This page follows a search among 10 crystals that contain magnesium for a bulk modulus of 187.24 GPa, within 6.00 GPa. Each candidate gets its own LDA calculation in Quantum ESPRESSO. For each candidate, we already know the volume per atom from previous calculations. The table collects these values.

| candidate | volume per atom (Å³) |
|---|---|
| Mg3ZnO4 (R-3m) | 9.1 |
| MgS (rock salt) | 16.9 |
| MgBe2P2 (P-3m1) | 13.7 |
| MgPb2S3 (P-3m1) | 22.2 |
| CaMgGe (half-Heusler) | 24.1 |
| Mg2SiGeO6 (R3) | 9.0 |
| YMg (CsCl type) | 25.4 |
| Mg2Ge (antifluorite) | 20.7 |
| MgTe (wurtzite) | 32.3 |
| MgZn2Se3 (P3m1) | 22.7 |

Among crystals that contain magnesium, a larger volume per atom mostly goes with a lower bulk modulus, according to earlier results. This guides which candidate we try.

We start with MgZn2Se3, which gives 64.36 GPa.

We need a higher result, so we take Mg2SiGeO6, with a smaller volume per atom of 9.0 Å³. The calculation gives 201.75 GPa.

From the last two points, a straight line gave about 10.4 Å³ for the volume per atom at the target. Mg3ZnO4, with 9.1 Å³, was nearest among those left and gave 185.07 GPa.

This crystal matches the target of 187.24 GPa, and the search ends.